Which of the films that contain gallium has the band gap I am after

Question for this entry: which of the 14 films that contain gallium reaches a band gap of 1.056 eV (within 0.060 eV)? Each candidate gets its own PBEsol calculation in GPAW. Here is the mean nearest-neighbour distance of each candidate, as known from earlier work:

| candidate | crystal structure | film | mean nearest-neighbour distance (Å) |
|---|---|---|---|
| GaCu2BSe4(100) | I-4 | 10.8 Å | 2.1655 |
| Ta2AlGa(110) | Pmmm | 7.0 Å | 2.7515 |
| Al4GaAs5(100) | I-4 | 9.0 Å | 2.4909 |
| NaLiGa2Te4(100) | I-4 | 10.1 Å | 2.6472 |
| GaInAs2(010) | Cm | 4.1 Å | 2.4651 |
| YGaPb(10-10) | P-62m | 6.6 Å | 2.8657 |
| TiMnGa2(110) | Pmmm | 8.8 Å | 2.6128 |
| KGa2In2(100) | I4/mmm | 11.5 Å | 2.8461 |
| Ga3In2As5(100) | C2 | 9.2 Å | 2.5445 |
| Ga4Se5S(010) | – | 12 Å, S at the surface | 2.3456 |
| GaAgTeSe(010) | Cc | 12.9 Å | 2.5224 |
| YGaPt(10-10) | P-62m | 12.6 Å | 2.7124 |
| GaInTe5(100) | I-4 | 11.9 Å | 2.6926 |
| NaHfGa8(010) | C2/m | 6.7 Å | 2.6801 |

Previous results for films that contain gallium link a larger mean nearest-neighbour distance with a smaller band gap in most cases, and I choose the next candidate with that in mind.

The first candidate is Ga3In2As5(100), and its band gap comes out as 0.680 eV. That is too low, so next is a crystal with a smaller mean nearest-neighbour distance: GaInAs2(010), at 2.4651 Å. It gives 1.524 eV. Linear estimate: mean nearest-neighbour distance about 2.5091 Å. Nearest remaining: GaAgTeSe(010), 2.5224 Å. Result: 1.095 eV. Good enough: this crystal meets the target, and it took three runs.